The aim here is to find the biaxial strain in the (0001) plane at which PbSbAsO6 (P-31c) has an effective hole mass of 0.59 mₑ, to within 0.01 mₑ, using LDA in CP2K 2026.2. The choice is restricted to the settings -2.4, -1.2, 0, +1.2 and +2.4 %, since runs are possible at these values only.

The first run, at +1.2 %, gives 0.66 mₑ.

The result lies above the target. To learn which way to go, we add a run at 0 %, which gives 0.64 mₑ.

A straight line through the last two runs reaches the target at about -3.0 %. The nearest available setting is -2.4 %, which gives 0.59 mₑ.

This meets the tolerance, and the search ends here, having taken three runs in total.

For reference, every run described above is collected in the following table, in the order it was carried out.

```json
[
  {"strain (%)": 1.2, "hole mass (mₑ)": 0.66},
  {"strain (%)": 0, "hole mass (mₑ)": 0.64},
  {"strain (%)": -2.4, "hole mass (mₑ)": 0.59}
]
```